# Searching among crystals of space group Pmm2 that contain platinum for a chosen transverse speed of sound

Task: among 12 crystals of space group Pmm2 that contain platinum, locate one whose transverse speed of sound lies within 0.02 km/s of 2.40 km/s. Each candidate gets its own EAM calculation in LAMMPS 22 Jul 2025.

Below, the table gives each candidate with its volume per atom from earlier calculations.

```
candidate     volume per atom (Å³)
Co2Ni3Pd2Pt                   12.4
NiCu5AgPt                     12.6
Fe3Ni4Pd2Pt3                  12.6
Cu2AgPt                       13.6
Fe2Co2Ni3Pt                   11.4
Fe4Ni2PdPt                    12.1
FeNi6Pt                       11.1
Fe2Ni4PdPt                    11.9
Fe3Ni4Pd4Pt                   12.7
Co2Ni6Pd3Pt                   12.3
Fe3CoNi4Pt4                   12.0
Fe2CoNi4Pt                    11.4
```

For crystals of space group Pmm2 that contain platinum, earlier results link a larger volume per atom to a lower transverse speed of sound in most cases. That guides which candidate comes next.

First candidate: Fe4Ni2PdPt. Its transverse speed of sound comes out at 2.07 km/s.

Too low. We pick FeNi6Pt with a smaller volume per atom of 11.1 Å³ and obtain 2.40 km/s.

Target reached: FeNi6Pt gives 2.40 km/s, after two runs.